The question is at which biaxial strain in the (111) plane the mean nearest-neighbour distance of SiC (zinc blende) reaches 1.8728 Å, within 0.0020 Å. Calculations with rSCAN in GPAW answer it. Each run must use one of the settings -2, -1, 0, +1 and +2 %.

At +1 % the result is 1.8877 Å. It is known that stretching a crystal usually moves its atoms apart. The value reached so far is too high. The next run therefore uses 0 %. Its result is 1.8861 Å. The direction was right, the step too short. A run at -1 % goes further. The result is 1.8718 Å. The result matches the target of 1.8728 Å within the tolerance. The search stops after three runs.

The table below lists all runs in the order in which they were made.

| strain (%) | mean nearest-neighbour distance (Å) |
|---|---|
| 1 | 1.8877 |
| 0 | 1.8861 |
| -1 | 1.8718 |